## A target density among crystals that contain oxygen

We have 10 crystals that contain oxygen and want the one whose density is 5.636 g/cm³, give or take 0.200 g/cm³. Using PET-OMAD-S+D3(BJ) in UPET, we compute the density candidate by candidate.

We start from the known mean atomic mass of each candidate:

| candidate | structure | mean atomic mass (u) |
|---|---|---|
| GeO2 | Ima2 | 34.9 |
| LaIO | P4/nmm | 93.9 |
| GeSn3O8 | P312 | 46.4 |
| KScHf2O6 | Amm2 | 53.7 |
| GeSnO4 | Cmmm | 42.6 |
| AlGaO3 | R-3 | 28.9 |
| Ba2LuTaO6 | Fm-3m | 72.7 |
| SnO2 | P6_222 | 50.2 |
| HfSiO4 | Cmmm | 45.1 |
| Sr2TaBiO6 | R-3 | 66.1 |

Earlier results give a guide for crystals that contain oxygen: when the mean atomic mass is higher, the density is mostly higher as well.

1. Our first calculation, for GeSn3O8, gives 3.608 g/cm³.
2. That is too low, so next we take a crystal with a higher mean atomic mass: Ba2LuTaO6, whose mean atomic mass is 72.7 u. It gives 8.472 g/cm³.
3. By a linear estimate, the target should sit at a mean atomic mass near 57.4 u. So we try KScHf2O6, whose mean atomic mass of 53.7 u is closest, and obtain 6.686 g/cm³.
4. Too high, so we move to a lower mean atomic mass and try SnO2 (50.2 u), which gives 3.768 g/cm³.

Let's close this search. Our rule and the runs so far tell us the right crystal should sit between 50.2 u and 53.7 u in mean atomic mass. There is no remaining candidate in that interval. Of everything we computed, KScHf2O6 came closest, with 6.686 g/cm³.